For WMoO6 (single layer), the strain along the line at right angles to a shortest lattice vector under uniaxial stress is varied until the band gap comes to 1.04 eV within 0.04 eV, with each run calculated by PBE in VASP. Runs are possible only at the following settings: -2, -1, 0, +1 and +2 %.

Starting at +1 %, the calculation gives 1.46 eV.

As the value is above the target and the direction is not yet known, a run at -1 % follows. The result is 1.03 eV.

That is close enough to 1.04 eV, and the search stops after two runs.